SnH20Se2C8Cl4 (P2_1/c): reaching a target lattice parameter c by varying the pressure

For SnH20Se2C8Cl4 (P2_1/c), the pressure is changed until the lattice parameter c comes to 9.884 Å, within 0.020 Å. Method: r2SCAN+D3(BJ)-ATM. Program: the unnamed code. Runs are available only at 0, 0.5, 1 and 2 GPa.

Starting at 1 GPa gives 10.020 Å. Current value: too high. It is known that pressure usually shortens the lattice parameters. That points to 2 GPa, which gives 9.889 Å. This is within the tolerance. The search ends.